### Searching films with (110) faces that contain gold for a wanted maximum atomic spin moment

Which of these 8 films with (110) faces that contain gold has a maximum atomic spin moment of 4.107 μB, within 0.100 μB? We calculate the maximum atomic spin moment for one candidate at a time, using PBE in Quantum ESPRESSO.

Earlier calculations give us the density of states near the Fermi level of every candidate, listed here:

| candidate | crystal structure | film | DOS within 0.2 eV of the Fermi level (states/eV per atom) |
|---|---|---|---|
| ZrMnInAu(110) | P4mm | 7.4 Å | 0.89 |
| Ni2AuIr(110) | Pmmm | 4.3 Å | 1.28 |
| Mn2NiAu(110) | P4/mmm | 4.2 Å | 0.55 |
| Ni2AuPt(110) | – | 8 Å, Au at the surface | 1.43 |
| MnCo2Au(110) | Pmm2 | 4.3 Å | 0.99 |
| Fe2CoAu(110) | Pmmm | 6.5 Å | 0.96 |
| MnAlAu2(110) | Heusler | 6.8 Å | 0.49 |
| Zn2CoAu(110) | P4/mmm | 6.6 Å | 0.97 |

To choose well, we use what earlier results show for films with (110) faces that contain gold, namely that a higher density of states near the Fermi level mostly comes with a smaller maximum atomic spin moment.

The first candidate is ZrMnInAu(110), which gives 3.698 μB. Since the result is too low, the next candidate should have a lower density of states near the Fermi level. We take Mn2NiAu(110) (0.55 states/eV per atom) and get 3.794 μB. We are below the target, which points to a lower density of states near the Fermi level. The next candidate is MnAlAu2(110), with a density of states near the Fermi level of 0.49 states/eV per atom, and it gives 4.082 μB. This crystal meets the target of 4.107 μB, so no more candidates need to be checked. In total the search took three runs.